# Searching crystals that contain scandium for a crystal of given mean nearest-neighbour distance

Goal: find, among 10 crystals that contain scandium, one with a mean nearest-neighbour distance of 2.0881 Å (±0.0300 Å). Each candidate is calculated in turn with PBEsol in Quantum ESPRESSO. For all candidates the mean atomic mass is known already:

```
candidate    structure  mean atomic mass (u)
YScAlInN4           Cm                 41.46
ScTlSeS           P2/m                 90.09
Y6ScInN8          C2/m                 50.33
YScAlN3             Cm                 33.81
Sc2Al2GaSb5       Imm2                 82.24
SrSc2NbO6          R32                 36.64
ScTiCu2           Pmm2                 54.98
Sc5AlN6           C2/m                 27.98
ScAlN2        I4_1/amd                 24.99
YSc4GaN6          P4mm                 35.21
```

For crystals that contain scandium, previous calculations show mean atomic mass and mean nearest-neighbour distance mostly rising together: a higher mean atomic mass, a larger mean nearest-neighbour distance. The choice follows from that.

1. The first candidate is YScAlInN4, with a mean nearest-neighbour distance of 2.1853 Å.
2. Too high. A lower mean atomic mass should help, so YScAlN3 (33.81 u) comes next and yields 2.1809 Å.
3. Above the target. A lower mean atomic mass is tried with Sc5AlN6 (27.98 u), which gives 2.1809 Å.
4. Since the value is too high, the next candidate is ScAlN2, whose mean atomic mass is lower (24.99 u). Result: 2.0385 Å.

Short answer: no hit. If the results so far and the search rule hold, the wanted crystal should have its mean atomic mass between 24.99 u and 27.98 u, and the untried candidates all lie outside that range. Closest result: ScAlN2 with 2.0385 Å.